Using CP2K 2026.2 with LDA, we search for the pressure that brings the lattice parameter c of Si2GeSn3N8 (Pm) to 8.18 Å within 0.01 Å. Calculations are available only at 0, 2, 4 and 6 GPa.

The first run, at 6 GPa, gives 8.12 Å. 4 GPa is chosen next because the value is too low and pressure usually shortens the lattice parameters. This run gives 8.15 Å.

From a straight line through the last two runs, the target lies near 2.0 GPa. Running at the nearest setting, 2 GPa, yields 8.18 Å. The run at 2 GPa gives 8.18 Å, which meets the target of 8.18 Å after three runs.